For NaLi2AgH8N4 (C2), we looked for the strain along [001] under uniaxial stress at which the volume per atom was 9.73 Å³, give or take 0.01 Å³. We ran PBEsol in VASP at one setting after another. We could only run calculations at 0, +1.2, +2.4 and +3.6 %, so we limited the search to these settings.

Our first run was at 0 %. It gave 9.60 Å³.

At this point the value was too low. We knew that stretching a crystal usually gives it more volume, so we chose +1.2 % as the next setting, on the side that this pointed to. It gave 9.65 Å³.

From the last two points, a straight line gave about +3.1 % for the target. The nearest available setting was +3.6 %. It gave 9.73 Å³.

Since this was close enough to the target of 9.73 Å³, no further runs were needed.